Share of Se replaced by Te and the lattice parameter a of GaInSeS (single layer)

The aim is to find the share of Se replaced by Te at which the lattice parameter a of GaInSeS (single layer) reaches 3.964 Å, within 0.008 Å. Calculations with PET-OMAD-S in UPET 0.3.1 are used to answer this. Because the runs were restricted to 0, 33.3, 66.7 and 100 %, intermediate settings are not considered here.

The search begins at 66.7 %, where the result is 3.909 Å. With the result below the target and no direction yet known, a second run at 0 % is needed. It gives 3.799 Å. The previous step was in the wrong direction. A run on the opposite side, at 100 %, yields 3.967 Å. That value is acceptable, and the search is complete.